The electron affinity of ZnCdTe2 (P3m1) as a function of thickness of a film with (11-20) faces

The aim is the thickness of a film with (11-20) faces that brings the electron affinity of ZnCdTe2 (P3m1) to 2.94 eV within 0.01 eV. The calculations use PBE0@PBE in GPAW 26.7.0. The crystal structures had been relaxed with r2SCAN before these calculations. Calculations are available only at 6.6, 8.8, 11 and 13.3 Å.

At 11 Å, the first calculation yields 3.13 eV.

A single run leaves the direction open, and the value is above the target. We therefore calculate at 6.6 Å as well and obtain 2.94 eV. This result lies within the tolerance, which ends the search after two runs.